Which of 12 crystals of space group P4/mmm that contain fluorine has a volume per atom of 16.2 Å³, within 0.1 Å³? The volume per atom is calculated for one candidate at a time, with PBE+U in VASP 6.6.1. The table lists the candidates with their known mean atomic mass.

\begin{tabular}{lr}
\hline
candidate & mean atomic mass (u) \\
\hline
K3CdFe2F9 & 34 \\
K4FeCuF8 & 31 \\
KNaNiF4 & 28 \\
Li5NiOF5 & 17 \\
Cs2CdNiF6 & 55 \\
K3MgCo2F9 & 29 \\
Cs2NiCuF6 & 50 \\
KNaCoF4 & 28 \\
K3LiFe2F9 & 27 \\
Na4MnCuF8 & 26 \\
CsKMn2F6 & 40 \\
K3MgNi2F9 & 29 \\
\hline
\end{tabular}

Among crystals of space group P4/mmm that contain fluorine, a higher mean atomic mass mostly goes with a larger volume per atom, according to earlier results. The search made use of this.

The first candidate is K3LiFe2F9. Its volume per atom is 14.6 Å³. The result is too low. The next crystal, K3CdFe2F9, has a higher mean atomic mass of 34 u. It yields 15.8 Å³. The last two results define a straight line. It reaches the target near a mean atomic mass of 36 u. CsKMn2F6, with 40 u, is closest. It yields 16.2 Å³. This is the crystal that was looked for. No further crystals were checked.